The biaxial strain in the (0001) plane at which MgSiO3 (R3c) attains a specified mean nearest-neighbour distance

At which biaxial strain in the (0001) plane does the mean nearest-neighbour distance of MgSiO3 (R3c) reach 1.850 Å, within 0.002 Å? This is determined here through PBE calculations in GPAW 26.7.0. The admissible settings are limited to -2.4, -1.2, 0, +1.2 and +2.4 %.

Starting at 0 %, the value obtained is 1.826 Å. At this stage the result is too low. It is known that stretching a crystal usually moves its atoms apart. The search therefore moves to +1.2 %, where the value is 1.838 Å. From the last two runs, a linear estimate puts the target at approximately +2.4 %. The nearest setting that can be used is +2.4 %, which gives 1.850 Å. This meets the target within the tolerance. The search concludes after three runs.